Screening crystals that contain aluminium for a target formation energy

Target: a formation energy of -0.527 eV/atom within 0.080 eV/atom, among 15 crystals that contain aluminium. Each candidate is calculated in turn with MACE-MPA-0 in MACE. Known mean nearest-neighbour distances of the candidates, taken from earlier calculations, are listed below.

| candidate | structure | mean nearest-neighbour distance (Å) |
|---|---|---|
| CaHfAl2O6 | I-42m | 1.9646 |
| AlSbO4 | P3_121 | 1.7908 |
| AlGa2SbAs2 | Imm2 | 2.5124 |
| Sc2Al2As3N | I4/mmm | 2.3413 |
| ZrHfAl4C5 | R3m | 2.0934 |
| Zr2NbAl3N6 | P3m1 | 2.1286 |
| Li4AlAgAu2 | R-3m | 2.6566 |
| AlGa2Ag3O6 | C2/m | 2.0058 |
| MnAlFe2 | Heusler | 2.4724 |
| Al3GaIn3As7 | R3m | 2.5343 |
| TiTaAl2 | C2/m | 2.7952 |
| ZrAlIn2BO6 | R3m | 1.8618 |
| Al8SbP7 | R3m | 2.3890 |
| Ta2AlN3 | P-6 | 2.0727 |
| Zn2AlGa2InO8 | Pm | 1.9609 |

For crystals that contain aluminium, earlier results link a larger mean nearest-neighbour distance mostly to a higher formation energy. The choice of candidates follows this.

The first candidate, Al3GaIn3As7, gives -0.333 eV/atom. The result is too high, which points to a smaller mean nearest-neighbour distance. The next candidate is therefore MnAlFe2, with a mean nearest-neighbour distance of 2.4724 Å, and it gives -0.194 eV/atom. The result for MnAlFe2 runs against the rule of thumb, showing that more than mean nearest-neighbour distance matters. The search continues. As the result is too high, the search moves to a smaller mean nearest-neighbour distance, choosing Sc2Al2As3N (2.3413 Å). This gives -0.793 eV/atom. A straight line through the last two results gives a mean nearest-neighbour distance of about 2.3995 Å. The nearest candidate left, Al8SbP7 with 2.3890 Å, gives -0.547 eV/atom. Close enough to -0.527 eV/atom, so this is the crystal sought.